Matching a target Young's modulus among crystals that contain silicon

The Young's modulus of 11 crystals that contain silicon is not yet known. One with 74 GPa, within 4 GPa, is wanted. They are calculated one at a time with SevenNet-0 in SevenNet. For each candidate, the volume per atom is already known from earlier calculations. The values follow.

| candidate | structure | volume per atom (Å³) |
|---|---|---|
| CoRuSiGe | Pmn2_1 | 13.5 |
| MnSiO3 | R-3 | 9.9 |
| CrWSi4 | Cmmm | 12.8 |
| TiWSi2 | Pmc2_1 | 14.5 |
| Ni2SiGe | Pmn2_1 | 12.9 |
| Si7Sn3 | Imm2 | 24.1 |
| La2SiGeO7 | Cm | 15.6 |
| Pd4Si3Ge | P2_1/m | 15.3 |
| Co3W3Si2Ge | P-62m | 13.1 |
| Mn2SiGe | P2_1 | 12.4 |
| NaLiAl2Si4O12 | C2 | 10.3 |

For crystals that contain silicon, earlier results link volume per atom and Young's modulus. A larger volume per atom usually comes with a lower Young's modulus. The next candidate is chosen on this basis. The first candidate is CrWSi4. Its Young's modulus comes out at 204 GPa. The value is too high. So the next pick is Si7Sn3, whose volume per atom is larger, at 24.1 Å³. It gives 74 GPa. This crystal meets the target of 74 GPa. The search stops here.